For BiSb3S6 (single layer), we look for the biaxial strain in its plane at which the film height comes to 6.439 Å, allowing a deviation of 0.008 Å. Each run uses LDA in VASP. Calculations are available only at the following settings: -0.8, 0, +0.8 and +1.6 %.

The first run, at 0 %, gives 6.495 Å.

Because the result is too high and one run gives no direction, we add a run at -0.8 %, which yields 6.550 Å.

From a linear estimate based on the last two results, the target lies near +0.81 %. At +0.8 %, the closest setting, the result is 6.441 Å.

The search ends at +0.8 % with 6.441 Å, after three runs.